The question was which of 11 crystals that contain gallium reaches a density of 3.937 g/cm³ within 0.200 g/cm³, and we answered it by calculating one candidate at a time with PBEsol in the unnamed plane-wave code.

The table gives the known mean atomic mass of every candidate.

```
candidate,structure,mean atomic mass (u)
Ga2InBi3N6,P3m1,80.44
AlGaInN3,P3m1,42.26
GaAgO2,I-42d,52.40
GaIn3Sb3P,Pmm2,101.30
GaB6P7,R3m,25.10
GaIn3As4,R3m,89.23
GaSn2,fluorite,102.38
GaB2P3,P3m1,30.71
Ga3AlAs4,P3m1,66.98
GaCuTe2,P4/mmm,97.12
GaInTeS2,Cc,75.25
```

Earlier results for crystals that contain gallium show that those with a higher mean atomic mass mostly have a higher density, which guides the choice among these candidates.

1. For AlGaInN3, the first candidate, the density is 5.666 g/cm³.
2. The value is above the target, and the next candidate therefore has a lower mean atomic mass. For GaB6P7, with 25.10 u, the result is 3.328 g/cm³.
3. A straight line through the last two results puts the target at a mean atomic mass of about 29.57 u. Of the remaining candidates, GaB2P3 (30.71 u) comes nearest, and it gives 3.607 g/cm³.

Taken together, the results so far and the rule guiding the search place the wanted crystal at a mean atomic mass between 30.71 u and 42.26 u, but none of the remaining untried candidates falls in that range. The closest result was that of GaB2P3, at 3.607 g/cm³, so the search ends here after three runs without a match.